**Selecting from crystals that contain molybdenum by minimum direct gap**

This search looks for a crystal with a minimum direct gap of 1.8 eV, within 0.1 eV, among 10 crystals that contain molybdenum. The minimum direct gap is calculated with PBE in SIESTA 5.4.2, one candidate at a time. Before these calculations, the structures had been relaxed with PBE+D3(BJ). Each candidate's mean atomic mass is available before the search starts. The values are as follows.

```
candidate   structure  mean atomic mass (u)
W2MoSe2S4          Cm                  83.3
W2Mo2Se5S3       P3m1                  87.6
WMoS4           P-6m2                  68.0
W3MoS8           Imm2                  75.3
MoS2              R3m                  53.4
MoSeS           P-3m1                  69.0
WMoSe2S2           Pm                  83.6
Mo4Se3S5           Cm                  65.1
WMo3Se8          Imm2                  92.0
MoSeS           P-6m2                  69.0
```

For crystals that contain molybdenum, earlier results show a trend. Where the mean atomic mass is higher, the minimum direct gap is mostly smaller. The choice of candidates follows this trend.

WMo3Se8 is calculated first. It gives 1.2 eV. The value is too low. Mo4Se3S5 is calculated next, because its mean atomic mass of 65.1 u is lower. The result is 1.4 eV. The result lies below the target. The search moves to a lower mean atomic mass. The next candidate is MoS2, with 53.4 u. It yields 1.8 eV. This is the crystal the search was looking for. It was found after three runs.